Which biaxial strain in the (100) plane brings the mean nearest-neighbour distance of Ir3RuO8 (Immm) to 1.9227 Å, within 0.0020 Å? Calculations with r2SCAN in VASP 6.6.1 can answer this. Please keep in mind that only -3, -2, -1 and 0 % can be computed. Intermediate settings are not accessible.

At 0 %, the calculation gives 1.9605 Å. At this point the result is too high. It is known that stretching a crystal usually moves its atoms apart, so the search moves to -1 %. This gives 1.9477 Å. A straight line through the last two runs reaches the target at about -3.0 %. The nearest available setting is -3 %, which gave 1.9223 Å. That is close enough to the target of 1.9227 Å, and the search concludes after three runs.